We searched among 13 films with (110) faces for one with an electron affinity of 1.173 eV, within 0.090 eV, calculating the electron affinity with HSE06 in VASP 6.6.1 for one candidate at a time. The crystal structures used in these calculations had been relaxed beforehand with PBEsol. The following table gives, for each candidate, the band gap known from earlier calculations.

```
candidate        crystal structure                    film  band gap (eV)
TiC(110)               zinc blende                  11.6 Å            0.8
CuCl(110)              zinc blende                   9.4 Å            2.7
Cs2WBr2Cl4(110)                  –  7 Å, Br at the surface            0.5
HgTe(110)              zinc blende                   9.2 Å            1.2
NaLiCl2(110)                P4/mmm                  10.7 Å            6.6
BP(110)                zinc blende                  12.8 Å            1.2
CdO(110)               zinc blende                   3.6 Å            2.2
BeSe(110)              zinc blende                   3.6 Å            4.4
YScN2(110)                  P4/mmm                   7.0 Å            1.1
Pb2SeS(110)                   P4mm                  18.4 Å            1.4
LiTeH(110)                  Pmc2_1                   7.4 Å            3.7
TiRhAs(110)                      –  8 Å, As at the surface            0.6
VGaS4(110)                    Cmcm                  16.9 Å            1.5
```

Since earlier results for films with (110) faces show that a smaller electron affinity is mostly found where the band gap is larger, the search was directed accordingly. For the first candidate, YScN2(110), we obtain an electron affinity of 2.557 eV. As the value lies above the target, the search continued with LiTeH(110), which has a larger band gap of 3.7 eV and gives 1.984 eV. The value exceeds the target, and we therefore selected BeSe(110), whose band gap of 4.4 eV is larger. Its calculation gives 2.528 eV. Contrary to the rule of thumb, the result for BeSe(110) moved away from the target, indicating that the band gap is not the sole factor, and the search continued with the remaining candidates. As the value lies above the target, the search continued with NaLiCl2(110), which has a larger band gap of 6.6 eV and gives 1.130 eV. The crystal thus meets the target of 1.173 eV within the tolerance and is the one the search was aimed at.